Dependence of the density of Zr2Ti2NbN5 (Immm) on the biaxial strain in the (100) plane

This section determines the biaxial strain in the (100) plane that brings the density of Zr2Ti2NbN5 (Immm) to 6.65 g/cm³, to within 0.02 g/cm³, using MACE-MPA-0 as implemented in MACE 0.3.16. Calculations are available only at the settings -1.5, 0, +1.5 and +3 %.

The first run, at +1.5 %, gives 6.53 g/cm³.

The value so far is too low. Since stretching a crystal usually lowers its density, the next run used 0 %, which gave 6.64 g/cm³.

The result falls within the tolerance, which ends the search after two runs.